Finding a given band gap among crystals of space group P-3m1

A band gap of 4.30 eV, within 0.20 eV, is sought among 9 crystals of space group P-3m1. The band gap of each candidate is obtained separately from a PBE+D3(BJ) calculation in the unnamed code.

Already known for all of them, the mean atomic mass is shown in the following table.

```
candidate  mean atomic mass (u)
BN                        12.41
Rb2O                      62.31
BaH2                      46.45
Bi2Br3                   131.53
Li2O                       9.96
MgO2H2                    11.66
HfHS2                     60.90
MoS2                      53.36
Te                       127.60
```

Within crystals of space group P-3m1, previous results suggest that a higher mean atomic mass usually comes with a smaller band gap, so the mean atomic mass serves as a guide.

The first candidate is Te, with a calculated band gap of 0.00 eV. The value is too low, which points to a lower mean atomic mass. The next choice, BN at 12.41 u, yields 4.28 eV. With this the result falls inside the tolerance, which identifies the crystal that was looked for.